Setting the biaxial strain in the (001) plane to obtain a target maximum zone-centre phonon frequency without LO shift for Na2MoO4 (spinel)

Using the unnamed code and PBEsol, we look for the biaxial strain in the (001) plane at which the calculated maximum zone-centre phonon frequency without LO shift of Na2MoO4 (spinel) equals 889 cm⁻¹, allowing a deviation of 1 cm⁻¹. The set of possible settings is fixed: runs can be made at -1, 0, +1 and +2 %, but not at any other value.

The first calculation, at 0 %, yields 896 cm⁻¹.

Because the result is too high and a single run says nothing about the direction, we add a run at +2 %. The result is 888 cm⁻¹.

The result is within the accepted tolerance, so we can stop.